Using VASP 6.6.1 with rev-vdW-DF2, we screen 9 crystals that contain sulfur one by one for a density of states near the Fermi level of 0.18 states/eV per atom within 0.02 states/eV per atom. All crystal structures had been relaxed with r2SCAN+D3(BJ) prior to these calculations.

For guidance, the mean atomic mass of each candidate is listed:

| candidate | mean atomic mass (u) |
|---|---|
| Nb3SeS5 (R3) | 57.55 |
| TiSnSe3S (P3m1) | 72.59 |
| ReWS4 (P-6m2) | 83.05 |
| NbWS4 (P-6m2) | 67.50 |
| HfWS4 (P-6m2) | 81.76 |
| ReTeS (R3m) | 115.29 |
| ReMoSeS3 (Pm) | 76.22 |
| Ti3SeS5 (R3) | 42.54 |
| SnTeS (R3m) | 92.79 |

The choice is guided by earlier results for crystals that contain sulfur: those with a higher mean atomic mass mostly have a higher density of states near the Fermi level. The calculation begins with Nb3SeS5 and yields 0.62 states/eV per atom. To lower the result, the next candidate has a lower mean atomic mass: Ti3SeS5 at 42.54 u, yielding 0.19 states/eV per atom. This crystal fulfils the requirement, and the search is complete after two runs.